This part of the data set asks at which biaxial strain in the (001) plane the strain normal to the plane of MnCdPI (Cm) reaches -0.457 %, within 0.100 %. The answer comes from calculations with LDA in CP2K 2026.2. The settings covered by the runs are -2, -1, +1 and +2 %. No other settings can be checked with this data.

A first run is made at -1 %. It gives 0.548 %.

So far the value is too high. It is known that a crystal that is stretched in a plane usually gets thinner across it. This points to +2 % as the next setting, and the run there gives -0.725 %.

A straight line through the last two runs reaches the target at about +1.4 %. The nearest available setting is +1 %, which gives -0.465 %.

That lies close enough to the target of -0.457 %, so no further runs are needed.